# Finding the pressure that gives ZrO2 (fluorite) a desired density

For ZrO2 (fluorite), the pressure is sought at which its density comes to 6.254 g/cm³, within 0.006 g/cm³, by means of rigid-ion Morse calculations performed with LAMMPS 22 Jul 2025. Calculations are available only at 0, 1.5, 3 and 6 GPa, so the answer can be given only in terms of these settings.

A first calculation at 0 GPa gives a value of 6.196 g/cm³. It is established that pressure raises the density. As the value found up to this point is too low, the search continued at 1.5 GPa, where the calculation gave 6.226 g/cm³.

Drawing a straight line through the two most recent runs places the target at roughly 2.9 GPa, so the next run is made at the nearest available setting, 3 GPa, and gives 6.256 g/cm³. The result is thus within the tolerance, which concludes the search after three runs.